## Looking for the share of Se replaced by Te that gives PbSe (rock salt) the wanted volume per atom

Task: tune the share of Se replaced by Te until PbSe (rock salt) has a volume per atom of 34.6 Å³, within 0.3 Å³. All runs are rev-vdW-DF2 in VASP 6.6.1. The available settings are limited to 0, 25, 50, 75 and 100 %, and the answer must be sought among these.

Starting point 50 %, result 32.1 Å³. That falls short, but one run isn't enough to pick a direction. At 25 % we get 30.8 Å³. A straight line through the last two runs hits the target at about 98 %. The nearest available setting is 100 %, which gives 34.6 Å³. 100 % does it, with 34.6 Å³. That is three runs in total.